**Which crystal to pick among crystals that contain oxygen for a target density**

Among 13 crystals that contain oxygen, the task is to find one with a density of 5.7 g/cm³, within 0.2 g/cm³. Candidates were run with MACE-MPA-0 in MACE 0.3.16, one by one. For each candidate the mean atomic mass is already known. It is listed here.

| candidate | mean atomic mass (u) |
|---|---|
| Li8S3O (Pm-3m) | 14.0 |
| AlAsO4 (I-4) | 27.7 |
| Zr2HfGe3O9 (P-3m1) | 48.2 |
| KNa3Br2O (Immm) | 40.6 |
| La3TaO7 (C222_1) | 64.5 |
| ZrCdO3 (cubic perovskite) | 50.3 |
| SrCaO2 (P4/mmm) | 39.9 |
| SnBiO4 (I-4m2) | 65.3 |
| KNaTa2O6 (Amm2) | 52.0 |
| HfSiO4 (P6_3mc) | 45.1 |
| Ti2GeSnO8 (Immm) | 34.6 |
| Ba2TaBiO6 (C2/m) | 76.1 |
| SiGe3O8 (Pmm2) | 31.2 |

Earlier data on crystals that contain oxygen point the way here. Those with a higher mean atomic mass mostly show a higher density. The first candidate is La3TaO7, whose density comes out at 6.9 g/cm³. Since the value is too high, the next candidate should have a lower mean atomic mass. That is KNaTa2O6, at 52.0 u, and it yields 6.7 g/cm³. The result lies above the target. We therefore moved to a lower mean atomic mass and tried HfSiO4 (45.1 u), which gives 3.2 g/cm³. A linear estimate from the last two results points to a mean atomic mass near 50.0 u. The closest remaining candidate is ZrCdO3, at 50.3 u, which yields 5.8 g/cm³. That settles it. This crystal is the one looked for, after four runs in total.